We seek the pressure at which the mean nearest-neighbour distance of Nb2W2Se7S (P3m1) comes to 2.5261 Å, within 0.0020 Å. Each run is a calculation with PBE+D3(BJ) in VASP 6.6.1. Runs are possible at 0, 2, 4 and 8 GPa and at no other setting.

Starting at 0 GPa, we obtain 2.5433 Å. At this stage the value is too high. Because pressure usually brings the atoms closer together, the search moves to 4 GPa. The result is 2.5265 Å. This value is close enough to the target of 2.5261 Å. No further run is needed.